The task is to find the share of Ge replaced by Si at which GeSnO4 (Immm) has a band gap of 1.66 eV, within 0.06 eV. The calculations are carried out with LDA in CP2K. The crystal structures had been relaxed with PBE before these calculations were carried out. Calculations are possible at 0, 25, 50, 75 and 100 %, but not at any setting in between.

The first calculation is made at 75 % and gives 1.26 eV.

The result is below the target. To find which way to go, we make a second run at 25 %, which gives 0.72 eV.

Moving this way made things worse, so the next run is at 100 %, on the opposite side. It gives 1.67 eV.

That is within the tolerance, so the search finishes after three runs.

All of the runs mentioned in this section are set out in the table below, in order of when they were carried out.

| share replaced (%) | band gap (eV) |
|---|---|
| 75 | 1.26 |
| 25 | 0.72 |
| 100 | 1.67 |